Searching films that contain selenium for a chosen electron affinity

We search among 12 films that contain selenium for one with an electron affinity of 2.1 eV. A difference of 0.1 eV is allowed. Each candidate is calculated in turn with PBEsol in the unnamed plane-wave code.

The table shows the band gap for each candidate. These values come from earlier calculations.

| candidate | crystal structure | film | band gap (eV) |
|---|---|---|---|
| Pb5Te4Se(110) | I4/mmm | 6.4 Å | 0.9 |
| Mg2Zn2Se3O(11-20) | – | 8 Å, O at the surface | 1.7 |
| Ag2HgGeSe4(100) | I-42m | 11.8 Å | 0.8 |
| Zn5TeSe4(100) | I-4m2 | 8.1 Å | 1.6 |
| Al2CuAsSe2(100) | I-4m2 | 3.9 Å | 0.9 |
| Zn4SeS3(11-20) | P3m1 | 9.6 Å | 2.3 |
| Sr5TeSe4(100) | I4/m | 5.0 Å | 2.5 |
| ZnSe(11-20) | R3m | 6.0 Å | 2.2 |
| Mg2ZnCdSe4(100) | I-42m | 5.9 Å | 0.8 |
| RuPSe(010) | P2_1/c | 5.9 Å | 0.2 |
| AgSbSe(010) | Pnma | 6.4 Å | 0.6 |
| ZnCdSeS(11-20) | R3m | 12.0 Å | 1.4 |

We choose the next candidate with a rule from earlier results. For films that contain selenium, the electron affinity is mostly smaller when the band gap is larger.

1. The search begins with Ag2HgGeSe4(100), which gives 5.1 eV.
2. This is too high. So we pick a crystal with a larger band gap: Zn4SeS3(11-20), with 2.3 eV. It gives 3.6 eV.
3. The value is above the target. Next comes Sr5TeSe4(100), whose band gap is larger at 2.5 eV. The result is 2.1 eV.

With this crystal the search is complete.